We searched for the share of N replaced by C that gave ZrHf5N6 (C2/m) a lattice parameter b of 3.238 Å, within 0.004 Å. The calculations used PET-MAD-S 1.6 in UPET. The available settings were 0, 33.3, 50, 83.3 and 100 %. No others could be used.

The search began at 50 %, which gave 3.250 Å. This was too high. With one run only, the direction was unknown. A run at 83.3 % gave 3.277 Å. A linear estimate put the target at about 35 %. The next run used 33.3 %, the nearest setting. Result: 3.237 Å. This lay within the tolerance of the target, so we stopped.

All runs described above are collected here, in the order in which they were done.

| share replaced (%) | b (Å) |
|---|---|
| 50 | 3.250 |
| 83.3 | 3.277 |
| 33.3 | 3.237 |